Which of 12 crystals that contain titanium has a formation energy of -1.3339 eV/atom, within 0.1000 eV/atom? The formation energy is calculated with PBE in CP2K, one candidate at a time.

Earlier calculations supply the following values of mean nearest-neighbour distance:

| candidate | mean nearest-neighbour distance (Å) |
|---|---|
| Ca2TiTaO6 (P4/mmm) | 2.1088 |
| Zr2TiSiO8 (I-4m2) | 1.7988 |
| TiMo2Si6 (C222) | 2.5274 |
| Ba4TiSn3O12 (Im-3m) | 2.2379 |
| TiO2 (Pbcn) | 1.8745 |
| Ti2CN (R-3m) | 2.1440 |
| TiTaNb2N4 (P4/mmm) | 2.1613 |
| HfTi2N3 (Immm) | 2.1518 |
| TiBiO3 (cubic perovskite) | 2.1534 |
| NaLaTi2O6 (Fm-3m) | 2.1120 |
| CaMgTi2O6 (Imm2) | 1.9853 |
| TiTaW2Si4 (Pmm2) | 2.5755 |

The choice is guided by earlier results for crystals that contain titanium: where the mean nearest-neighbour distance is larger, the formation energy is mostly higher as well.

First comes Zr2TiSiO8, which gives -3.1537 eV/atom. That is too low, so a crystal with a larger mean nearest-neighbour distance comes next: TiTaNb2N4, with 2.1613 Å. It gives -1.1730 eV/atom. Through the last two results, a straight line meets the target near a mean nearest-neighbour distance of 2.1319 Å. Ti2CN, with 2.1440 Å, is closest of those left and gives -1.3898 eV/atom. Being close enough to -1.3339 eV/atom, this crystal ends the search.